We look for a crystal among 11 crystals of three elements with a Debye temperature of 359 K. A result within 10 K counts. Each candidate is calculated on its own with MACE-MPA-0 in MACE.

For each candidate, the mean atomic mass is known in advance. The values are listed here.

```json
[
  {"candidate": "ZnSnO2", "structure": "C2/m", "mean atomic mass (u)": 54.0},
  {"candidate": "Sr3Rh2O7", "structure": "I4/mmm", "mean atomic mass (u)": 48.4},
  {"candidate": "MgHgS2", "structure": "P-4m2", "mean atomic mass (u)": 72.3},
  {"candidate": "Fe2CoNi2", "structure": "Imm2", "mean atomic mass (u)": 57.6},
  {"candidate": "Ga3AsP2", "structure": "I-4m2", "mean atomic mass (u)": 57.7},
  {"candidate": "La2InCu", "structure": "P4/mmm", "mean atomic mass (u)": 114.0},
  {"candidate": "In4As3P", "structure": "Pc", "mean atomic mass (u)": 89.4},
  {"candidate": "Mo2AsP", "structure": "Pmm2", "mean atomic mass (u)": 74.4},
  {"candidate": "AgInTe2", "structure": "P-4m2", "mean atomic mass (u)": 119.5},
  {"candidate": "NbAg3S4", "structure": "P-43m", "mean atomic mass (u)": 68.1},
  {"candidate": "BaLi4N2", "structure": "I4_1/amd", "mean atomic mass (u)": 27.6}
]
```

Earlier results for crystals of three elements show a trend. Those with a higher mean atomic mass mostly have a lower Debye temperature. I used this to choose the next candidate.

We start with In4As3P. The result is 228 K.

The value is too low, so the next crystal needs a lower mean atomic mass. We try Ga3AsP2 (57.7 u) and get 366 K.

This is within the tolerance. So this crystal is the one, found after two runs.